The question was at which biaxial strain in the (001) plane the density of TiSi (Cmmm) would reach 4.31 g/cm³, within 0.01 g/cm³, and we answered it with optB88-vdW calculations in VASP 6.6.1. Only the settings -4.5, -3, -1.5 and 0 % are admissible for the calculations.

To begin with we ran at 0 %, and the result was 4.29 g/cm³. At this point the value was too low. We knew that stretching a crystal usually lowers its density, so we moved to -3 %, which gave 4.44 g/cm³. Between -3 % and 0 % the result crossed the target, so -1.5 % came next. That run gave 4.36 g/cm³. So the search ended without a setting that hit 4.31 g/cm³. The results for -1.5 % and 0 % sat on either side of it, and no setting lay between those two. Neither was within the tolerance. The nearer was 0 %, giving 4.29 g/cm³. By linear interpolation the target would have been reached at about -0.4 %.